Calculations with vdW-DF-cx in SIESTA are made for one candidate after another, to find which of 10 crystals of two elements has a maximum zone-centre phonon frequency without LO shift of 303.5 cm⁻¹ within 20.0 cm⁻¹. Earlier calculations give the mean nearest-neighbour distance of each candidate, listed below.

| candidate | mean nearest-neighbour distance (Å) |
|---|---|
| LiI (wurtzite) | 2.7965 |
| Zr2Ni (I4/mcm) | 2.6828 |
| TiO2 (fluorite) | 2.0785 |
| TaMo (CsCl type) | 2.7750 |
| CuIr (WC type) | 2.6441 |
| CoO2 (CdI2 type) | 1.8655 |
| GaSe (P6_3/mmc) | 2.4753 |
| SiC (zinc blende) | 1.9009 |
| Li2O (Pn-3m) | 1.8347 |
| CrSi2 (P6_222) | 2.4679 |

Among crystals of two elements, a larger mean nearest-neighbour distance has in earlier results mostly gone with a lower maximum zone-centre phonon frequency without LO shift. The search makes use of this.

First, CuIr is calculated, giving 246.3 cm⁻¹. The value lies below the target. The next candidate has a smaller mean nearest-neighbour distance: GaSe, at 2.4753 Å, which gives 303.7 cm⁻¹. This lies within the tolerance of the target, and the crystal is the one looked for. The search ends after two runs.